## Screening crystals of four elements for a specified transverse speed of sound

This experiment searches 15 crystals of four elements for a transverse speed of sound of 1.54 km/s, with a tolerance of 0.10 km/s. The transverse speed of sound of each candidate is obtained separately with MACE-MPA-0+D3(BJ) in MACE 0.3.16. Below is the known mean atomic mass of every candidate.

| candidate | structure | mean atomic mass (u) |
|---|---|---|
| Bi2Sb2Te5S | C2/m | 133.15 |
| YScAl2O6 | P-3m1 | 28.38 |
| Al2B3PN4 | Imm2 | 17.34 |
| MgZn3Cd2O6 | Cm | 45.10 |
| Al3Ga5In2N10 | Pm | 39.96 |
| BaTaSbO6 | F-43m | 59.56 |
| Ba2TiSiO6 | Fm-3m | 44.66 |
| Ba2TaBiO6 | Fm-3m | 76.06 |
| ZrHfTi2S8 | Pm | 51.83 |
| ZnAlInO4 | Imma | 38.74 |
| SrTi2B2O7 | R32 | 26.41 |
| Mg6TeSeO12 | R-3 | 27.22 |
| YScAlN3 | P3m1 | 33.81 |
| ZnGa4CdO8 | F-43m | 41.76 |
| La2ScAlO6 | R-3 | 44.58 |

For crystals of four elements, previous results show that the transverse speed of sound is mostly lower where the mean atomic mass is higher. The next candidate is chosen with this in mind.

YScAl2O6 is calculated first, giving a transverse speed of sound of 4.56 km/s. This is too high, so a crystal with a higher mean atomic mass is taken next: Ba2TaBiO6, with 76.06 u. It gives 2.57 km/s. The result exceeds the target. The next candidate therefore has a higher mean atomic mass: Bi2Sb2Te5S (133.15 u), which gives 1.59 km/s. The result matches the target of 1.54 km/s, so this crystal is the one looked for, found after three runs.